# Selecting among crystals of space group R3m by their bulk modulus

Among 12 crystals of space group R3m, we look for one with a bulk modulus of 36.03 GPa, within 8.00 GPa, calculating the bulk modulus with SevenNet-0 in SevenNet for one candidate at a time. Each candidate's volume per atom is already available from earlier calculations, and we list these values here.

```
candidate,volume per atom (Å³)
InB3Sb2P2,18.2
Ti4CrFe2Pt,13.8
In2SbP,31.4
MgAlGa3CdO8,11.1
B2PN,8.7
In7Au4Sb,25.2
TiNb3CN3,10.9
Sc2PdPtBi2,23.2
MgZnCd3Te5,34.6
LaLuPCl,24.3
AlGa4SbAs4,24.8
LiHg5O3F5,16.2
```

We are guided by earlier results for crystals of space group R3m, in which a larger volume per atom mostly came with a lower bulk modulus.

For Ti4CrFe2Pt, the first candidate, we obtain 193.86 GPa. Being above the target, this calls for a candidate with a larger volume per atom. In2SbP, at 31.4 Å³, gives 38.37 GPa. That result lies within the tolerance, which makes this crystal the one sought. The search took two runs in total.